LDA calculations in VASP 6.6.1 are run one candidate at a time to find which of 12 crystals of space group Fm-3m has a transverse speed of sound of 4.626 km/s, within 0.100 km/s.

Each candidate's mean atomic mass is known beforehand and shown in the table below.

| candidate | mean atomic mass (u) |
|---|---|
| Tl2TeCl6 | 83 |
| BaSrZr2O6 | 50 |
| SrHf2PbO6 | 75 |
| BaSrTi2O6 | 42 |
| Li3Ga | 23 |
| SrZr2PbO6 | 57 |
| BaSrHf2O6 | 68 |
| Cs2NaAlF6 | 43 |
| KW3 | 148 |
| Sr2ZrSnO6 | 48 |
| Ba2TiSnO6 | 54 |
| Cs2TeCl6 | 67 |

Among crystals of space group Fm-3m, a higher mean atomic mass has mostly gone with a lower transverse speed of sound in earlier results. The search uses this as a guide.

The first candidate is KW3, with a transverse speed of sound of 1.966 km/s.

SrHf2PbO6 follows, as its mean atomic mass of 75 u is lower and the last result was too low. The result is 3.349 km/s.

Too low. Next comes BaSrTi2O6, whose mean atomic mass is lower at 42 u, and it gives 4.649 km/s.

Here the result falls within the tolerance, identifying this crystal as the one looked for.